**Biaxial strain in the (010) plane and the effective hole mass of TiGe3O8 (C2/m)**

At which biaxial strain in the (010) plane does the effective hole mass of TiGe3O8 (C2/m) reach 1.39 mₑ, within 0.01 mₑ? PBEsol calculations in VASP 6.6.1 are used to find out. Runs are available only at -1, 0, +1 and +2 %.

The search starts at 0 %, where the value is 1.44 mₑ.

The value exceeds the target. With a single point the direction is unknown, so the next run is at +2 %, giving 1.55 mₑ.

A straight line through the last two runs reaches the target at about −0.9 %. The nearest available setting, −1 %, gives 1.39 mₑ.

The search is complete after three runs, since this value is within the tolerance.

The table below lists all runs described above in the order in which they were made.

| strain (%) | hole mass (mₑ) |
|---|---|
| 0 | 1.44 |
| 2 | 1.55 |
| −1 | 1.39 |